Using SevenNet with SevenNet-0+D3(BJ), I searched for the share of Ga replaced by Al at which the formation energy of Ga3Tl3TeSe5 (Cm) comes to -0.417 eV/atom, within 0.004 eV/atom. Calculations were possible at 0, 33.3, 66.7 and 100 %, and at no other settings.

Starting at 0 % gives -0.349 eV/atom.

First run: an extreme setting, and the value is too high. There is nothing further out in that direction, so the search moves the other way. 33.3 % gives -0.382 eV/atom.

A straight line through the last two runs reaches the target at about 69 %. The nearest available setting is 66.7 %, which gives -0.417 eV/atom.

Close enough to the target of -0.417 eV/atom. Done after three runs.